This entry searches 10 crystals of space group R-3m for one with an elastic constant C33 of 194 GPa, within 10 GPa. Candidates are calculated one by one with MACE-MPA-0 in MACE 0.3.16.

From earlier calculations, the candidates have the following values of mean nearest-neighbour distance.

```json
[
  {"candidate": "ZrTaNb2N4", "mean nearest-neighbour distance (Å)": 2.2217},
  {"candidate": "Ti4FeNiIr2", "mean nearest-neighbour distance (Å)": 2.6282},
  {"candidate": "Ga3AlN4", "mean nearest-neighbour distance (Å)": 2.1000},
  {"candidate": "ZnPb3S4", "mean nearest-neighbour distance (Å)": 2.8596},
  {"candidate": "Al4Ge", "mean nearest-neighbour distance (Å)": 2.4778},
  {"candidate": "Sb", "mean nearest-neighbour distance (Å)": 2.9325},
  {"candidate": "Hf5P4C", "mean nearest-neighbour distance (Å)": 2.5144},
  {"candidate": "Nb3Sb2", "mean nearest-neighbour distance (Å)": 2.8642},
  {"candidate": "Zr6NbN7", "mean nearest-neighbour distance (Å)": 2.2876},
  {"candidate": "Y2SeC", "mean nearest-neighbour distance (Å)": 2.6475}
]
```

For crystals of space group R-3m, earlier results indicate that the elastic constant C33 is mostly lower where the mean nearest-neighbour distance is larger. The search uses this to decide which candidate to try. Starting with ZrTaNb2N4 gives an elastic constant C33 of 346 GPa. The result is above the target. Hf5P4C has a larger mean nearest-neighbour distance (2.5144 Å) and is tried next. It gives 190 GPa. This is the crystal searched for. The search ends.